Choosing the biaxial strain in the (0001) plane that gives ZrHfN2 (P-6m2) a target density

The aim is to find the biaxial strain in the (0001) plane at which the density of ZrHfN2 (P-6m2) reaches 10.101 g/cm³ within 0.040 g/cm³. Each run uses PBE in Quantum ESPRESSO 7.5. Only the settings -1.5, 0, +1.5 and +3 % are available for calculation.

The first run, at 0 %, gives 10.360 g/cm³. The search has so far given a value that is too high. We used the fact that stretching a crystal usually lowers its density to choose the next setting. That setting is +3 %. The result is 9.880 g/cm³.

A linear estimate gives about +1.6 %. The nearest setting that can be used is +1.5 %. It gives 10.118 g/cm³. This result matches the target of 10.101 g/cm³ within the tolerance. The search ends here, after three runs.